We search 10 crystals that contain rhenium for a formation energy of -0.2653 eV/atom, within 0.0200 eV/atom, running rev-vdW-DF2 in VASP on a single candidate at each step. The following table lists the mean nearest-neighbour distance for each candidate, taken from earlier calculations.

| candidate | structure | mean nearest-neighbour distance (Å) |
|---|---|---|
| Re4Te5Se3 | Pm | 2.593 |
| TiReTe4 | P-3m1 | 2.742 |
| ReSn2Se3S3 | P3m1 | 2.583 |
| TaReTeS3 | P3m1 | 2.491 |
| ReSnTe3S | P3m1 | 2.907 |
| CuAuReCl6 | R3 | 2.333 |
| ReWSe4 | P-6m2 | 2.540 |
| Re4Te5SeS2 | Pm | 2.531 |
| NbReTe4 | P-6m2 | 2.753 |
| ReMo3Te3S5 | P3m1 | 2.525 |

The choice follows a trend in earlier results for crystals that contain rhenium: where the mean nearest-neighbour distance is larger, the formation energy is mostly higher as well.

A calculation on Re4Te5Se3 opens the search and returns 0.0090 eV/atom.

To bring the result down toward the target, we choose a smaller mean nearest-neighbour distance: CuAuReCl6 with 2.333 Å, giving -0.5201 eV/atom.

A straight line through the last two results puts the target at a mean nearest-neighbour distance of about 2.458 Å. Of the remaining candidates, TaReTeS3 comes nearest (2.491 Å) and gives -0.6673 eV/atom.

With TaReTeS3, the result moves the wrong way despite the rule of thumb. Other factors besides the mean nearest-neighbour distance matter, and the search goes on. Since the value is too low, the next choice is ReSn2Se3S3, with a larger mean nearest-neighbour distance of 2.583 Å. The calculation returns -0.2724 eV/atom.

With this result, the crystal matches the target, and the search finishes.